The volume per atom of 11 crystals that contain sulfur is not yet known. One with 29.60 Å³, within 0.40 Å³, is wanted. They are calculated one at a time with PW91 in SIESTA. The candidates and their known mean atomic mass are as follows:

| candidate | mean atomic mass (u) |
|---|---|
| WS3 (P6/mmm) | 70.0 |
| Hg6Te2SeS3 (P3m1) | 136.2 |
| GaInAg2S4 (Ama2) | 66.1 |
| In2SN (R-3m) | 68.9 |
| Mg6ZnS7 (R-3m) | 31.1 |
| Zn6SeS5 (P3m1) | 52.6 |
| Cd6SeS5 (P3m1) | 76.1 |
| Ge6Se5S (C2/m) | 71.9 |
| Hg6SeS5 (P3m1) | 120.2 |
| MgCd2S3 (P3m1) | 57.6 |
| Sn2SeS (R-3m) | 87.1 |

The candidates are crystals that contain sulfur. In earlier results for such crystals, a higher mean atomic mass mostly went with a larger volume per atom. This rule guides the search.

The first candidate is GaInAg2S4. Its volume per atom comes out at 24.31 Å³.

The result is below the target, so a crystal with a higher mean atomic mass comes next. This is Hg6SeS5, with 120.2 u. Its result is 26.71 Å³.

This is below the target. A candidate with a higher mean atomic mass is needed, and Hg6Te2SeS3 (136.2 u) is chosen. It gives 29.68 Å³.

This is the crystal that was sought. The search ends.